The question for TaTe2 (R-3m) is at which strain along [11-20] under uniaxial stress its uniaxial stress reaches 3.021 GPa, within 0.300 GPa. We are answering it with LDA calculations in SIESTA 5.4.2. The available settings are -3, -1.5, +1.5 and +3 %, and nothing in between can be run.

At −3 %, the starting point, the result is −3.061 GPa. Our current value is too low, and more stretching needs more tensile stress. That tells us which side to search, so the next setting was −1.5 %, giving −1.484 GPa. Following a straight line through the last two runs, the target should be near +2.8 %. At +3 %, the nearest setting available, we get 2.988 GPa. That is within the tolerance, so the search ends here after three runs.